Using MACE-MPA-0 in MACE, I search for the share of Sn replaced by Ge that gives MgSn3O4 (single layer) a mean nearest-neighbour distance of 2.093 Å, with a tolerance of 0.003 Å. In this workflow I am limited to the settings 0, 33.3, 66.7 and 100 %.

Starting at 33.3 %, I get 2.078 Å.

That is too low, and one run does not tell me which way to go, so I make a second run at 100 %. It gives 2.025 Å.

A straight line through the last two runs reaches the target at about 14 %. The nearest available setting is 0 %, which gives 2.094 Å.

This result is close enough to the target of 2.093 Å, and I end the search after three runs.